Determination of the biaxial strain in the (11-20) plane at which Mg2Mn3AlSe8 (R-3m) attains a target volume per atom

The aim was to find the biaxial strain in the (11-20) plane for which the volume per atom of Mg2Mn3AlSe8 (R-3m) equals 21.66 Å³ to within 0.03 Å³. To this end, PBEsol calculations were run with VASP. The accessible settings are restricted to -1, 0, +1 and +2 %, and no runs are possible at any other value.

The starting point was 0 %, for which 21.88 Å³ was found. So far the result is too high. It is known that stretching a crystal usually gives it more volume. Accordingly, -1 % is chosen as the next setting, and 21.67 Å³ is obtained. The tolerance is met, and the search is concluded with two runs in total.